A search of crystals that contain scandium for a given effective hole mass

Which of 8 crystals that contain scandium reaches an effective hole mass of 1.8 mₑ, within 0.1 mₑ? Candidates are calculated one after another with LDA in Quantum ESPRESSO 7.5. The calculations used structures previously relaxed with r2SCAN.

The candidates and their minimum direct gaps, from earlier calculations:

| candidate | structure | minimum direct gap (eV) |
|---|---|---|
| Sc5Al3N8 | P3m1 | 1.8 |
| ScAl2B5P8 | Cm | 0.4 |
| ScIn3N4 | P3m1 | 0.5 |
| YScGaN3 | P3m1 | 1.7 |
| MgScGaO4 | R3m | 3.3 |
| ScTaO4 | I-4m2 | 3.0 |
| LaScB2O6 | R-3 | 4.6 |
| ScInN2 | R3m | 1.3 |

Earlier results for crystals that contain scandium mostly pair a larger minimum direct gap with a larger effective hole mass. The next candidate is chosen on that basis.

Starting with Sc5Al3N8, the calculated effective hole mass is 0.4 mₑ. To raise the value, LaScB2O6 (minimum direct gap 4.6 eV, so larger) is tried: 1.8 mₑ. The target is met within the tolerance, and this crystal ends the search.